Task: find which of 13 crystals that contain selenium has a longitudinal speed of sound of 3.48 km/s, within 0.05 km/s. The longitudinal speed of sound is calculated for one candidate at a time, with PET-OMAD-S in UPET.

The table lists the volume per atom for each candidate, from earlier calculations.

```
candidate	structure	volume per atom (Å³)
Al2Ag2Se3S	C2	23.1
Hg4Te3Se	R3m	33.2
Cd3TeSeS	Imm2	28.8
InSe	Pnnm	25.6
SnPbSe2	P4/mmm	27.4
Ge2Sn2TeSe3	P4/mmm	25.2
SnSe	rock salt	26.3
BeCd3Se2S2	P3m1	23.6
BPSe4	I-4	22.2
BeCd2SeS2	Imm2	21.8
Cd5TeSe4	Imm2	29.3
SnPb6Te6Se	R3m	32.4
Zn2CdHg5Se4S4	Amm2	25.2
```

Earlier results on crystals that contain selenium are used here. In that group, the longitudinal speed of sound is mostly lower where the volume per atom is larger.

Run 1 is Ge2Sn2TeSe3. The longitudinal speed of sound comes out at 3.58 km/s. Too high, so we look for a larger volume per atom. SnSe has 26.3 Å³. It gives 3.73 km/s. The result for SnSe moved away from the target, against the rule of thumb. The volume per atom does not decide alone. The search continues. To bring the value down toward the target, we try a larger volume per atom. Cd3TeSeS, at 28.8 Å³, gives 3.54 km/s. Linear estimate from the last two results: volume per atom near 29.6 Å³. Closest remaining candidate: Cd5TeSe4, at 29.3 Å³. Result: 3.45 km/s. That matches the target of 3.48 km/s. This is the crystal sought.